To find which of 10 crystals of space group F-43m reaches a minimum direct gap of 1.49 eV within 0.10 eV, the minimum direct gap is calculated for one candidate after another with PBE in SIESTA 5.4.2. Geometries were taken from a prior relaxation with PBEsol.

The following table gives the known mean atomic mass of every candidate.

```
candidate   mean atomic mass (u)
CaMgSc4Se8                 62.57
BaSrHfTiO6                 54.73
BaSrZrHfO6                 59.07
LiLu4AlS8                  70.73
MgZnIn4O8                  48.35
InAlSb2                    96.33
MgZnAl4O8                  23.26
MgAl4CdO8                  26.62
LiLu4AlSe8                 97.54
MgZnGa4O8                  35.47
```

The choice follows a trend seen in earlier results for crystals of space group F-43m: where the mean atomic mass is higher, the minimum direct gap is mostly smaller.

Run 1 is LiLu4AlS8. Its minimum direct gap is 1.04 eV. Too low. The next choice is CaMgSc4Se8, whose mean atomic mass is lower at 62.57 u. It yields 1.53 eV. This crystal meets the criterion, so no further candidates are checked.